For TiSn2S6 (single layer), the biaxial strain in its plane is changed until the electron affinity is 5.87 eV, within 0.01 eV. All runs are done with PBEsol in GPAW. Only the values -1.5, -0.75, 0, +0.75 and +1.5 % can be sampled in the calculations.

The starting point is 0 %. It gives 5.83 eV.

The value is too low. With one run, the direction is not yet known. A second run at -0.75 % gives 5.79 eV.

A linear estimate from the last two runs puts the target near +0.75 %. The closest setting is +0.75 %. It gives 5.87 eV.

This is within the tolerance of the target. The search ends here.